The question addressed was which of 11 films with (110) faces that contain cadmium would have a work function of 3.92 eV with a tolerance of 0.04 eV. Calculations with PBEsol in Quantum ESPRESSO were performed on one candidate at a time. The table below gives the mean nearest-neighbour distance of every candidate, as known from previous calculations.

| candidate | crystal structure | film | mean nearest-neighbour distance (Å) |
|---|---|---|---|
| MgCdAu2(110) | – | 9 Å, Cd at the surface | 2.7743 |
| Cd(110) | I4/mmm | 13.6 Å | 2.8986 |
| Zn2CdAgPt4(110) | – | 8 Å, Ag at the surface | 2.6188 |
| Li2ZnCdAg4(110) | – | 9 Å, Zn at the surface | 2.7285 |
| ZnCdO2(110) | P4/mmm | 4.5 Å | 2.1386 |
| ScCd(110) | CsCl type | 12.3 Å | 3.0010 |
| Li2CdAg4Pb(110) | – | 9 Å, Pb at the surface | 2.7621 |
| Mg2CdAu(110) | Heusler | 9.4 Å | 2.8215 |
| InCd(110) | P4/nmm | 4.5 Å | 3.0877 |
| CdO(110) | – | 8 Å, Cd at the surface | 2.2834 |
| LiZn2CdPt4(110) | – | 8 Å, Li at the surface | 2.6003 |

Earlier work on films with (110) faces that contain cadmium had shown a general tendency for a larger mean nearest-neighbour distance to accompany a smaller work function, and the search followed this tendency.

CdO(110) was calculated first, and its work function was found to be 4.93 eV. The value lay above the target, so the search moved to a larger mean nearest-neighbour distance. For Cd(110), with 2.8986 Å, the calculation gave 4.01 eV. A straight line through the last two results put the target at a mean nearest-neighbour distance of about 2.9588 Å. Of the candidates left, ScCd(110) came nearest, at 3.0010 Å, and it gave 3.94 eV. This crystal matched the target of 3.92 eV, and the search ended after three runs.